### Searching crystals of three elements for a crystal with a target density

I wanted to find which of 15 crystals of three elements has a density of 5.98 g/cm³, within 0.20 g/cm³, calculating the density for one candidate at a time with PBE in VASP.

For every candidate, the mean atomic mass was known beforehand. It is listed below.

```json
[
  {"candidate": "CoPd2Si6", "structure": "Immm", "mean atomic mass (u)": 49},
  {"candidate": "LaAl2B", "structure": "P6_222", "mean atomic mass (u)": 51},
  {"candidate": "Co2PtSi6", "structure": "I4/mmm", "mean atomic mass (u)": 53},
  {"candidate": "Sc2Ge2O7", "structure": "C2/m", "mean atomic mass (u)": 32},
  {"candidate": "VRuO4", "structure": "P-42_1m", "mean atomic mass (u)": 36},
  {"candidate": "Sn3PbS4", "structure": "Pm-3m", "mean atomic mass (u)": 86},
  {"candidate": "CoNiGe2", "structure": "Pmn2_1", "mean atomic mass (u)": 66},
  {"candidate": "Si7GeC8", "structure": "R3m", "mean atomic mass (u)": 23},
  {"candidate": "CoPdGe2", "structure": "P2_1", "mean atomic mass (u)": 78},
  {"candidate": "Nb2CN", "structure": "Pmmm", "mean atomic mass (u)": 53},
  {"candidate": "Zr3AlN", "structure": "Cmcm", "mean atomic mass (u)": 63},
  {"candidate": "Co3CuTe4", "structure": "P2/m", "mean atomic mass (u)": 94},
  {"candidate": "Na2HgO2", "structure": "I4/mmm", "mean atomic mass (u)": 56},
  {"candidate": "Pb3SeS2", "structure": "P-3m1", "mean atomic mass (u)": 127},
  {"candidate": "Co4Cu5Pt3", "structure": "Pmm2", "mean atomic mass (u)": 95}
]
```

Among crystals of three elements, earlier results indicate that a higher mean atomic mass usually comes with a higher density. This tells me which candidate to try. My first calculation was for CoPd2Si6. It gave 5.42 g/cm³. Since the value falls short of the target, I took Na2HgO2, whose mean atomic mass is higher at 56 u. The result was 5.70 g/cm³. Linear estimate: mean atomic mass of about 63 u. Nearest remaining candidate: Zr3AlN, 63 u. Result: 5.95 g/cm³. With this result inside the tolerance, I have found the crystal, after three runs.